At which strain along [010] under uniaxial stress does the density of AlInAsP (Pm) come to 4.252 g/cm³, within 0.004 g/cm³? Calculations with r2SCAN in VASP answer this. Runs are available only at the following settings: -1.5, 0, +1.5 and +3 %.

The search starts at -1.5 %, which gives 4.285 g/cm³. So far the result is too high. It is known that stretching a crystal usually lowers its density, which points the search toward 0 %. That run gives 4.253 g/cm³. That is within the tolerance, so the search ends here.